At which biaxial strain in the (0001) plane does the in-plane stress of InAlN2 (P3m1) come to -5.3 GPa, within 0.5 GPa? We settle this by calculations with SevenNet-l3i5 in SevenNet 0.13.0. Calculations are available only at the following settings: -1.6, -0.8, +0.8 and +1.6 %.

A first calculation at +1.6 % yields 4.7 GPa. With the result too high, we can rely on a simple physical fact: more stretching needs more tensile stress. The setting that this suggests next is +0.8 %, and it gives 2.4 GPa. A straight line through the last two runs reaches the target at about -1.88 %. The nearest available setting is -1.6 %, which gives -5.1 GPa. That is close enough to the target of -5.3 GPa, and the search stops.